The question is at which biaxial strain in the (11-20) plane the minimum direct gap of GaInO3 (R3c) reaches 3.174 eV, within 0.020 eV. We answer it with HSE06@PBE calculations in GPAW. We took the crystal structures from an earlier relaxation with r2SCAN. Keep in mind that calculations are possible at -1.6, -0.8, 0, +0.8 and +1.6 % and at no other settings.

We begin with 0 %, which yields 3.355 eV. Too high. To learn the direction, we make a second run at +0.8 %, which yields 3.263 eV. The last two runs, joined by a straight line, point to roughly +1.57 %. At +1.6 %, the nearest setting available, the result is 3.167 eV. The target is reached within the tolerance after three runs, and the search is complete.